This section determines, by r2SCAN+rVV10 calculations in VASP, the pressure that brings the lattice parameter a of K (bcc) to 4.403 Å with a tolerance of 0.050 Å. Calculations can be run only at the following settings: 0, 2, 4 and 6 GPa.

The first run, at 0 GPa, gives 5.300 Å. It is known that pressure usually shortens the lattice parameters. With the present value too high, the search therefore moves to 2 GPa, which returns 4.777 Å.

A straight line through the last two runs reaches the target at about 3.4 GPa. The nearest available setting is 4 GPa, which gives 4.535 Å. The last two points, joined by a straight line, meet the target at around 5.1 GPa. Taking the nearest available setting, 6 GPa, the result is 4.375 Å. This falls within tolerance, so the search is complete after four runs.